Calculations with PBE in VASP 6.6.1 determine which pressure brings the maximum atomic spin moment of Mn2SeS (P-6m2) to 2.40 μB, within 0.05 μB. Structural relaxation was done in advance, with PBEsol. Runs are possible only at the following settings: 0, 5, 10, 15 and 20 GPa.

The first run, at 0 GPa, gives 3.73 μB. Because the starting setting lies at the edge of the range and its result is too high, the remaining settings all lie on one side. Of these, 10 GPa is run next and yields 2.49 μB. The value approached the target but did not reach it. The next setting, 20 GPa, lies further on and gives 2.08 μB. Between 10 GPa and 20 GPa the value crosses the target. At 15 GPa the result is 2.24 μB. Neither 10 GPa nor 15 GPa reaches the tolerance, although the target of 2.40 μB lies between their results and the two settings are neighbours. The search therefore ends without a match. Closest: 10 GPa, with 2.49 μB. By linear interpolation, the target would be reached at about 11.8 GPa.